This report covers a search among 10 crystals that contain barium for a band gap of 5.162 eV within 0.200 eV. Each candidate is calculated separately with SCAN in GPAW. Prior to these calculations, all structures had been relaxed with r2SCAN.

Candidates and their known mean atomic masses:

| candidate | mean atomic mass (u) |
|---|---|
| BaSnO3 (cubic perovskite) | 60.81 |
| BaAlSi (P-6m2) | 64.13 |
| BaO (rock salt) | 76.66 |
| Ba4BiSb (P4/mmm) | 146.68 |
| Ba2Bi (I4/mmm) | 161.21 |
| BaZnAsF (P4/nmm) | 74.16 |
| Ba2SrHf3O9 (P4/mmm) | 69.45 |
| BaTi2PbS6 (P4/mmm) | 63.26 |
| BaTiF6 (R-3m) | 37.40 |
| BaGe2 (CdI2 type) | 94.20 |

For crystals that contain barium, earlier results link a higher mean atomic mass to a mostly smaller band gap. The next candidate is chosen on that basis.

Run 1: Ba4BiSb, 0.000 eV. Since the result is below target, BaTiF6 is chosen for its lower mean atomic mass of 37.40 u. It gives 5.043 eV. The search ends here with this crystal. Total: two runs.